**Locating the biaxial strain in the (001) plane at which SnSiO4 (I4_1md) attains a target minimum direct gap**

Objective: the biaxial strain in the (001) plane at which SnSiO4 (I4_1md) has a minimum direct gap of 2.48 eV, to within 0.02 eV. Method: PBEsol as implemented in CP2K 2026.2. Crystal structures were relaxed beforehand with r2SCAN. Calculations are available only at the following settings: -2.4, -1.2, 0, +1.2 and +2.4 %.

The first setting, 0 %, yields 2.29 eV. The value falls short of the target, and the direction of change is not yet known. A run at -1.2 % gives 2.38 eV. The linear estimate is -2.5 %. The nearest setting, -2.4 %, is calculated next and gives 2.49 eV. The target of 2.48 eV is thus reached within tolerance after three runs.